Tuning the density of YAlGaN3 (Imm2) by biaxial strain in the (001) plane

Question: at which biaxial strain in the (001) plane does the density of YAlGaN3 (Imm2) reach 5.731 g/cm³, within 0.010 g/cm³? Answered by calculations with PBEsol in VASP. Only the settings 0, +0.8, +1.6 and +2.4 % are available for calculation.

Run 1 (0 %): 5.800 g/cm³. The value is too high. Given that stretching a crystal usually lowers its density, the appropriate next setting is +0.8 %. The run with +0.8 % gives 5.730 g/cm³. That meets the target of 5.731 g/cm³ within the tolerance, so no further run is needed. For exactly 5.731 g/cm³, interpolation between runs points to about +0.789 %.